# Hunting for a particular mean nearest-neighbour distance among crystals of space group P2_1/m

Here the search runs over 17 crystals of space group P2_1/m: the aim is a mean nearest-neighbour distance of 2.02 Å, within 0.03 Å, and each candidate is calculated on its own with PBEsol in Quantum ESPRESSO 7.5. The candidates and their known values of mean atomic mass are these:

<table>
<tr><th>candidate</th><th>mean atomic mass (u)</th></tr>
<tr><td>PbSeO3</td><td>66.8</td></tr>
<tr><td>ZrHfS4</td><td>66.3</td></tr>
<tr><td>Y2O3</td><td>45.2</td></tr>
<tr><td>RbGeCl3</td><td>52.9</td></tr>
<tr><td>Ni2SiGe</td><td>54.5</td></tr>
<tr><td>Pd2SiGe</td><td>78.4</td></tr>
<tr><td>PtIrSi2</td><td>110.9</td></tr>
<tr><td>ZrTiSiGe</td><td>60.0</td></tr>
<tr><td>Pt2SiGe</td><td>122.7</td></tr>
<tr><td>YScO3</td><td>36.4</td></tr>
<tr><td>GeSn2N4</td><td>52.3</td></tr>
<tr><td>HfTiGe2</td><td>92.9</td></tr>
<tr><td>ScVB2</td><td>29.4</td></tr>
<tr><td>NaLi2F3</td><td>15.6</td></tr>
<tr><td>CaAl2O4</td><td>22.6</td></tr>
<tr><td>CoRuB2</td><td>45.4</td></tr>
<tr><td>RbHO</td><td>34.2</td></tr>
</table>

Among crystals of space group P2_1/m, a higher mean atomic mass has usually gone hand in hand with a larger mean nearest-neighbour distance. That pattern steers the search. For ZrHfS4, the first crystal calculated, the mean nearest-neighbour distance is 2.55 Å. To bring the value down, the next choice has a lower mean atomic mass: NaLi2F3, at 15.6 u, giving 2.02 Å. With that result, the search has found its crystal, after two runs.